## Searching films with (110) faces that contain chlorine for a target electron affinity

Which of 13 films with (110) faces that contain chlorine has an electron affinity of 4.634 eV, within 0.100 eV? The electron affinity is calculated with PBEsol in VASP 6.6.1, one candidate at a time. From earlier calculations, the candidates have the following mean nearest-neighbour distances:

| candidate | crystal structure | film | mean nearest-neighbour distance (Å) |
|---|---|---|---|
| NaCl(110) | rock salt | 9.9 Å | 2.735 |
| CaBrCl(110) | P2/m | 10.6 Å | 2.724 |
| RbCl(110) | CsCl type | 16.5 Å | 3.343 |
| K2PtCl6(110) | Fm-3m | 6.9 Å | 2.509 |
| KCl(110) | – | 9 Å, K at the surface | 3.032 |
| Cu2Ag3Cl5(110) | – | 10 Å, Cu at the surface | 2.449 |
| Cs2SnCl6(110) | Fm-3m | 7.3 Å | 2.679 |
| RbKCl2(110) | – | 9 Å, Rb at the surface | 3.092 |
| LiCuCl2(110) | – | 7 Å, Cu at the surface | 2.296 |
| KNaCl2(110) | – | 9 Å, Na at the surface | 2.839 |
| CsCl(110) | CsCl type | 14.4 Å | 3.489 |
| CsTlICl(110) | P4mm | 17.1 Å | 3.134 |
| AgCl(110) | – | 10 Å, Ag at the surface | 2.656 |

In earlier results for films with (110) faces that contain chlorine, those with a larger mean nearest-neighbour distance mostly have a smaller electron affinity. The choice of candidate follows this trend. The first run, on RbCl(110), yields 1.140 eV. A smaller mean nearest-neighbour distance should raise the result, so K2PtCl6(110) (2.509 Å) follows and gives 4.862 eV. A straight line through the last two results puts the target at a mean nearest-neighbour distance of about 2.560 Å. Of the remaining candidates, AgCl(110) comes nearest, at 2.656 Å, and gives 4.668 eV. The search ends here. This crystal meets the target of 4.634 eV.